## Finding the thickness of a film with (11-20) faces that gives TiSiC2 (P3m1) a chosen electron affinity

At which thickness of a film with (11-20) faces does the electron affinity of TiSiC2 (P3m1) come to 3.873 eV, within 0.030 eV? Calculations with PBEsol in VASP 6.6.1 answer this. Runs are available only at the following settings: 4.9, 6.5, 8.1 and 9.7 Å.

The search starts at 8.1 Å, which gives 3.396 eV.

The value is below the target, and a single run cannot tell the direction. A second run at 9.7 Å gives 3.357 eV.

The step went in the wrong direction, so the search turns around to 4.9 Å, which gives 3.872 eV.

This is close enough to 3.873 eV, so no further runs are needed.

The following table gathers every run described so far, listed in the order they were done.

```
thickness (Å),electron affinity (eV)
8.1,3.396
9.7,3.357
4.9,3.872
```